**Finding the share of Y replaced by Mg that gives YB2 (P6/mmm) a desired lattice parameter c**

To find out which share of Y replaced by Mg gives YB2 (P6/mmm) a lattice parameter c of 3.6477 Å, within 0.0200 Å, we carry out a series of PET-OMAD-S calculations in UPET. Calculations are available only at the following settings: 0, 33.3, 66.7 and 100 %.

A first calculation at 33.3 % yields 3.7593 Å. The value is above the target, but a single run does not show the direction, so we try 100 % next and obtain 3.4949 Å.

The last two runs, joined by a straight line, suggest about 61 %. We therefore try 66.7 %, the nearest available setting, which gives 3.6549 Å. This is within the tolerance, so the search ends here after three runs.

It is useful to see these runs side by side, so the table below repeats each of them in the order in which it was made.

| share replaced (%) | c (Å) |
|---|---|
| 33.3 | 3.7593 |
| 100 | 3.4949 |
| 66.7 | 3.6549 |